**Biaxial strain in the (010) plane required for a target volume per atom in La2TiO5 (Pnma)**

Target: a volume per atom of 15.58 Å³ for La2TiO5 (Pnma), within 0.04 Å³. Variable: biaxial strain in the (010) plane. Method: r2SCAN in VASP. The available settings are limited to -2, -1, 0, +1 and +2 %.

The first run, at -1 %, gives 15.30 Å³. The last result was too low. Given that stretching a crystal usually gives it more volume, +1 % is chosen next. It yields 15.65 Å³. Since the target falls between the results at -1 % and +1 %, the next run is at 0 %. It gives 15.47 Å³. No setting meets the tolerance. The target 15.58 Å³ lies between the results of the neighbouring settings 0 % and +1 %, but neither is close enough. The closest is +1 %, at 15.65 Å³. Linear interpolation between the two reaches the target at about +0.6 %.